### Finding a chosen shear modulus among crystals that contain nitrogen

This entry searches 10 crystals that contain nitrogen for one with a shear modulus of 164.75 GPa, within 4.00 GPa. Each candidate is calculated in turn with PBEsol in the unnamed code.

For each candidate, the formation energy is known from earlier calculations:

\begin{tabular}{lrr}
\hline
candidate & structure & formation energy (eV/atom) \\
\hline
AlGa5N6 & P3m1 & -0.731 \\
ZnH4SN2 & P2\_1 & -0.359 \\
Ta3VN4 & P-6m2 & -1.302 \\
YScN2 & C2/m & -1.895 \\
CrN & rock salt & -0.460 \\
HfTaVN3 & P-6 & -1.267 \\
YAlN2 & P-6m2 & -1.140 \\
Ga3P2N & Cmc2\_1 & -0.377 \\
Zr3HfN4 & Pm-3m & -1.921 \\
Ta2Mo2CN & I-4m2 & -0.512 \\
\hline
\end{tabular}

Among crystals that contain nitrogen, a higher formation energy has mostly gone with a lower shear modulus in earlier results. That is a useful guide for picking the next candidate.

The first crystal calculated is ZnH4SN2. Its shear modulus is 17.03 GPa.

Since the result is below the target, a crystal with a lower formation energy comes next. Zr3HfN4, at -1.921 eV/atom, gives 164.39 GPa.

That is close enough to 164.75 GPa, which makes this the crystal the search was after.